Target: an effective hole mass of 2.683 mₑ, within 0.050 mₑ, among 15 crystals that contain gallium. Calculations are SCAN in VASP 6.6.1, one candidate per run. Before these runs, the structures were relaxed with r2SCAN. Earlier calculations give the following minimum direct gaps for the candidates:

| candidate | structure | minimum direct gap (eV) |
|---|---|---|
| AlGa2As2P | P3m1 | 1.31 |
| Zn3GaInO6 | R3m | 0.80 |
| GaIn4AsP4 | R3m | 0.37 |
| AlGa2In3P6 | Cm | 1.31 |
| AlGaCu2Se2S2 | C2 | 1.27 |
| AlGa2InO6 | Cm | 2.67 |
| GaAl3N4 | Cm | 4.07 |
| Sc2AlGaO6 | P-6m2 | 3.97 |
| ZnGa2S4 | I-4 | 2.87 |
| GaBAsP | R3m | 1.46 |
| Ga2HgS4 | I-4 | 1.95 |
| AlGaCu2Te2Se2 | C2 | 0.72 |
| AlGa2Sb2P | P3m1 | 0.41 |
| AlGa2As2P | Cm | 1.65 |
| TaGaO4 | C2/m | 4.85 |

Among crystals that contain gallium, a larger minimum direct gap has mostly gone with a larger effective hole mass in earlier results, so I let that guide the choice.

The first candidate is Zn3GaInO6, and its effective hole mass comes out as 0.808 mₑ.

That falls short, so I went to a larger minimum direct gap with TaGaO4 (4.85 eV): 2.670 mₑ.

That matches 2.683 mₑ within tolerance, so I have my crystal.